The task was to set the strain along the line at right angles to a shortest lattice vector under uniaxial stress so that ZnSnSeS (single layer) had a band gap of 0.247 eV, within 0.003 eV. Calculations with PW91 in GPAW answered it. The geometries came from an earlier relaxation with PBEsol. The answer had to come from runs at -2, -1, 0, +1 and +2 %. Those were the only settings allowed.

The search began at 0 %, which gave 0.269 eV. The value lay above the target. One run could not tell us which way to move. At +1 %, we got 0.296 eV. We drew a straight line through the last two results. It hit the target near -0.8 %. We ran the closest setting, -1 %, and got 0.256 eV. The result improved but did not reach the target. At -2 %, further along, we got 0.248 eV. The result was close enough to the target of 0.247 eV. The search ended after four runs.